### Search among crystals that contain titanium for a crystal with the wanted maximum zone-centre phonon frequency without LO shift

Candidates come from a set of 12 crystals that contain titanium, and SevenNet-l3i5 calculations in SevenNet give the maximum zone-centre phonon frequency without LO shift of each in turn until one reaches 251.6 cm⁻¹, within 20.0 cm⁻¹.

The following table gives the mean atomic mass of the candidates, known before the search.

```
candidate    structure  mean atomic mass (u)
Ti3Al2Mo3C4       P3m1                    44
Ti4V2MoN7          R3m                    35
Sr2HfTiN4         C2/m                    57
Ba2SrTi3O9        Amm2                    43
TiPbTeO2        P4/mmm                    83
Ti2CuPt         P4/mmm                    89
TiSi              Pnma                    38
TiGaCu6         P4/mmm                    62
ZrHf2TiSe8       P-42m                    94
TiCo4Mo          P-6m2                    63
ZrTi2C            Cmmm                    50
Ti3NbSi8          C222                    38
```

Earlier results for crystals that contain titanium show that those with a higher mean atomic mass mostly have a lower maximum zone-centre phonon frequency without LO shift. This guides the choice of the next candidate.

1. A calculation on Ti2CuPt opens the search and returns 272.5 cm⁻¹.
2. The result lies above the target. We move to a higher mean atomic mass and take ZrHf2TiSe8 (94 u), which yields 262.9 cm⁻¹.

This meets the target of 251.6 cm⁻¹, and the search stops after two runs.